## Which of the crystals that contain boron reaches a given mean nearest-neighbour distance

Among 11 crystals that contain boron, the search looks for one with a mean nearest-neighbour distance of 2.2600 Å (within 0.0200 Å). Each candidate is calculated separately with r2SCAN in the unnamed plane-wave code.

The following table shows the mean atomic mass of all candidates, known in advance.

```
candidate,mean atomic mass (u)
Ca3BN3 (P4/mmm),24.72
VWB4 (Pmmm),46.34
LaRh2B2C (I4/mmm),63.06
LaAg3B2 (P6/mmm),80.69
YCr2B6 (Immm),28.64
BP (NiAs type),20.89
Ba3BPO3 (P6_3/mmc),62.72
Sr2MgB2O6 (C2/m),28.83
BSb (wurtzite),66.28
B6PN5 (P31m),13.82
Sc3Al3Ga3In2BN12 (P3),34.73
```

Within crystals that contain boron, previous results show a link between the two properties: a higher mean atomic mass mostly means a larger mean nearest-neighbour distance. The next candidate is chosen with this in mind. The search starts with YCr2B6, whose mean nearest-neighbour distance turns out to be 1.9330 Å. To bring the result up, the search picks a crystal with a higher mean atomic mass: LaRh2B2C (63.06 u). It gives 1.9482 Å. Too low, so the next choice is LaAg3B2, whose mean atomic mass is higher (80.69 u). The result is 2.4794 Å. By a linear estimate from the last two results, the target corresponds to a mean atomic mass near 73.41 u. The closest remaining candidate is BSb (66.28 u), which yields 2.2667 Å. This crystal meets the target of 2.2600 Å, which ends the search.